The question is which biaxial strain in the (001) plane gives AlGa2Sb3 (I-4m2) a minimum direct gap of 0.48 eV, within 0.01 eV. It is answered by calculations with PBEsol, carried out in SIESTA 5.4.2. Calculations are available only at the following settings: -3, -2, -1 and 0 %.

A first calculation at 0 % gives 0.36 eV. The search proceeds to -1 % and obtains 0.42 eV. This follows from the first run, made at the edge of the range, having returned too low a value, which left only one side to explore. The last two runs, joined by a straight line, point to about -2.0 %. The nearest setting that can be used is -2 %, giving 0.45 eV. A linear estimate based on the last two runs gives about -3.0 %. Taking the nearest available setting, -3 %, the result is 0.48 eV. The result agrees with the target of 0.48 eV within the tolerance, so the search stops here.